The question is which of 13 crystals of space group C2 has an effective hole mass of 0.485 mₑ, within 0.080 mₑ. The effective hole mass is calculated for one candidate at a time with PBEsol in the unnamed code.

The band gap of each candidate is known from earlier calculations and is listed below.

```
candidate	band gap (eV)
Si3Ge5Sn2	0.42
Ga3In2N5	0.64
Ga2Cu2SeS3	0.63
ScInGe2O7	2.93
Al4GaInAs2P4	1.33
LuYSi2O7	4.73
YScTa2O8	3.81
KAgSb2S4	0.65
ZnSi2SnO7	3.07
Si3CO8	5.83
Cu2B2SeS3	1.45
Li2Ga2Se3S	2.29
Ga2Cu2Te3S	0.41
```

For crystals of space group C2, the effective hole mass is mostly larger where the band gap is larger, according to earlier results. This relation informs the selection.

Beginning with Si3CO8, the calculation yields an effective hole mass of 2.240 mₑ. Because the result lies above the target, the choice falls on a crystal with a smaller band gap, namely Li2Ga2Se3S (2.29 eV). The calculated value is 0.466 mₑ. This lies within the tolerance, and the crystal is accordingly the one being looked for.